# Searching crystals that contain hafnium for a chosen formation energy

In this example, the question is which of 13 crystals that contain hafnium has a formation energy of −0.5672 eV/atom, within 0.1000 eV/atom. We calculate the formation energy for one candidate at a time, using PBEsol in VASP. Since the volume per atom of each candidate was calculated earlier, we can list it right away:

| candidate | volume per atom (Å³) |
|---|---|
| HfNb2MoN4 (Pmm2) | 10.46 |
| Hf4Nb2C3N3 (Pm) | 11.42 |
| HfGe3O8 (Immm) | 10.23 |
| ZrHf9 (P-6m2) | 21.63 |
| Hf2Ni2Si3Ge (Pm) | 14.84 |
| Sr2ZrHfO6 (Fm-3m) | 13.93 |
| CaHfCd4Sb4 (P2/m) | 26.18 |
| HfTi3S8 (C2/m) | 18.90 |
| HfTiTaVSi8 (Cm) | 14.34 |
| Hf2Ti3N5 (R-3m) | 10.14 |
| HfAl2PbO6 (P4/mmm) | 10.07 |
| Ca3Hf3Si2C2 (P-4m2) | 18.91 |
| Zr3Hf (P6_3/mmc) | 22.25 |

Here a trend helps: among crystals that contain hafnium, a larger volume per atom mostly goes with a higher formation energy, according to earlier results. This guides which candidate to try next.

Starting with Hf2Ni2Si3Ge, the calculation yields −0.4466 eV/atom.

The value lies above the target. A crystal with a smaller volume per atom is therefore next: HfTiTaVSi8, whose volume per atom is 14.34 Å³. It gives −0.4988 eV/atom.

Here we have found the crystal we wanted, after two runs.